Finding the pressure at which BN (zinc blende) reaches a target volume per atom

The question here is at which pressure the volume per atom of BN (zinc blende) reaches 5.905 Å³, within 0.010 Å³, and we answer it with PBE calculations in CP2K. We're limited here, because the only settings available for a run are 0, 4, 8 and 16 GPa.

The first run is at 0 GPa, and it comes out at 5.964 Å³. What we have so far is too high. Physics helps here: pressure lowers the volume per atom. Following that, the next setting is 8 GPa, and it gives 5.841 Å³.

Following a straight line through the last two results lands us near 3.8 GPa. Running at the closest setting, 4 GPa, we get 5.901 Å³. That result is within the tolerance, and the search ends.